**Adjusting the strain along [111] under uniaxial stress to reach a target transverse strain in AgTe3 (Im-3m)**

At which strain along [111] under uniaxial stress does the transverse strain of AgTe3 (Im-3m) come to −0.610 %, within 0.060 %? This is found out here by a series of calculations with MACE-MPA-0, carried out in MACE. It should be kept in mind that runs are possible at -1.5, -0.75, +0.75 and +1.5 % and at no other settings.

The first run is made at +0.75 %, and a value of −0.288 % is obtained. The result obtained so far is too high. This can be corrected by using the fact that a crystal that is stretched in one direction usually shrinks across it. On that basis +1.5 % is chosen, giving −0.573 %. The difference from the target, −0.610 %, is now within the tolerance, so the search can be ended.